Using PySCF at the PBE level, we searched for the pressure giving Cs2Ge2Br3Cl3 (P-4m2) a minimum direct gap of 0.74 eV, within 0.02 eV. The settings open to us are limited to 0, 0.5, 1, 1.5 and 2 GPa.

Starting at 0.5 GPa, we obtain 0.81 eV.

Too high, but a single run gives no direction, so we added a run at 1 GPa. It gives 0.73 eV.

That is within the tolerance of the target, so the search stops here.